We calculate the elastic constant C13 of 15 crystals of space group P4/mmm that contain silver one by one with PET-OMAD-S in UPET 0.3.1 until one reaches 35.53 GPa within 4.00 GPa. The table below collects the formation energy of every candidate from earlier calculations.

| candidate | formation energy (eV/atom) |
|---|---|
| Rb2AgBiBr6 | -1.146 |
| CuAg | 0.098 |
| InAg6Pb | 0.024 |
| InAg6Sn | -0.042 |
| LiAgCl2 | -1.120 |
| Al3Ag | -0.036 |
| Sc2GaAg | -0.487 |
| Zr4AgAu | -0.273 |
| AgMo3 | 0.399 |
| InAg6Au | -0.044 |
| LiLaAg2 | -0.119 |
| Ti2CuAg | -0.017 |
| AgAu | -0.058 |
| AlCuAgPt | -0.399 |
| NaSc2AgTe4 | -0.835 |

Among crystals of space group P4/mmm that contain silver, a higher formation energy mostly goes with a higher elastic constant C13, according to earlier results. The search uses this to pick the next candidate. The search starts at AgMo3, whose elastic constant C13 is 180.95 GPa. This is too high, so we turn to a crystal with a lower formation energy: LiAgCl2, with -1.120 eV/atom, which gives 35.31 GPa. With this value within the tolerance, the search has found its crystal after two runs.